At which pressure does the lattice parameter b of PdPtSiGe (Pm) reach 3.51 Å, within 0.01 Å? Calculations with PBEsol in VASP answer this. For this question the available settings are 0, 2.5, 5 and 10 GPa, and the answer must be drawn from among them.

The search starts at 0 GPa, where the calculation gives 3.58 Å.

The value so far is too high. Since pressure usually shortens the lattice parameters, the next setting lies on the side that corrects this, and it is 2.5 GPa. It gives 3.56 Å.

Drawing a straight line through the last two results, we expect the target at about 8.8 GPa. The closest setting we can use is 10 GPa. It gives 3.51 Å.

This is close enough to the target, and no further run is needed.

It is useful to see the whole sequence at once, and the table below gives each run in the order in which it was made.

\begin{tabular}{lr}
\hline
pressure (GPa) & b (Å) \\
\hline
0 & 3.58 \\
2.5 & 3.56 \\
10 & 3.51 \\
\hline
\end{tabular}